**Finding the biaxial strain in the (001) plane at which CsCdF3 (cubic perovskite) reaches a target minimum direct gap**

We sought the biaxial strain in the (001) plane at which the minimum direct gap of CsCdF3 (cubic perovskite) reaches 4.17 eV, within 0.02 eV, using WC calculations in Quantum ESPRESSO. Each structure had been relaxed with r2SCAN before the present calculations. Only the settings -2, -1, 0, +1 and +2 % are accessible in the present set of runs.

The first run, at 0 %, gives 4.29 eV. This is too high. Since one run does not show which direction to take, a second run was made at -1 %, giving 4.35 eV. A straight line through the last two runs reaches the target at about +2.0 %. The nearest available setting, +2 %, gives 4.08 eV. Linear estimation from the last two results places the target near +1.0 %, so we ran +1 %, which yields 4.18 eV. No further settings were tried, as this value falls within the tolerance. The search thus required four runs.